**Target minimum direct gap for W2Mo2Se5S3 (P3m1) and the biaxial strain in the (0001) plane that gets there**

Runs with GFN1-xTB in tblite 0.8.0 are used to pin down the biaxial strain in the (0001) plane at which the minimum direct gap of W2Mo2Se5S3 (P3m1) equals 0.869 eV, to within 0.010 eV. Worth bearing in mind that runs are limited to -1.5, -0.75, 0, +0.75 and +1.5 %.

First run at 0 %: 0.788 eV. The result falls short of the target, but one run alone says nothing about the direction, so -1.5 % is tried next and gives 0.951 eV. A straight line through the last two runs reaches the target at about -0.75 %. The nearest setting available is -0.75 %, which gives 0.867 eV. Inside the tolerance, so no further runs are needed. Three runs in all.

For the record, every run described above, oldest first:

```json
[
  {"strain (%)": 0, "minimum direct gap (eV)": 0.788},
  {"strain (%)": -1.5, "minimum direct gap (eV)": 0.951},
  {"strain (%)": -0.75, "minimum direct gap (eV)": 0.867}
]
```